The task was to find the biaxial strain in the (0001) plane at which the density of Ga2TeSe (R3m) reached 5.59 g/cm³, within 0.01 g/cm³. This was determined with LDA calculations in CP2K. No runs could be made outside the settings -3.6, -2.4, -1.2 and 0 %.

The search started at -1.2 %, which gave 5.50 g/cm³. Because stretching a crystal usually lowers its density, and because the value so far was too low, the search continued with -2.4 %. This run gave 5.58 g/cm³. That value lay within the tolerance, and the search was closed.